This search looks for the share of N replaced by P that brings the mean nearest-neighbour distance of YAl3N4 (Cm) to 2.413 Å, with a tolerance of 0.020 Å, using vdW-DF-C09 calculations run in SIESTA. The available settings for this search are 0, 25, 50, 75 and 100 %, so the answer has to be taken from these alone.

We begin at 75 %, which yields 2.188 Å.

The value is below the target. Since one run alone does not indicate the direction, we try 100 %, which gives 2.422 Å. This is within the tolerance of the target, so the search ends here.